Question: at which biaxial strain in the (110) plane does the strain normal to the plane of CdTe (rock salt) come to −0.82 %, within 0.20 %? I answer it with AM05 calculations in Quantum ESPRESSO. I have no settings other than -1.5, -0.75, +0.75 and +1.5 % to work with.

I start at +1.5 %. It gives −1.50 %. Current result: too low. Because a crystal that is stretched in a plane usually gets thinner across it, the next setting is +0.75 %. It gives −0.76 %. This result is within the tolerance, so no further runs are needed. Between the runs, the exact target of −0.82 % would lie at about +0.811 %.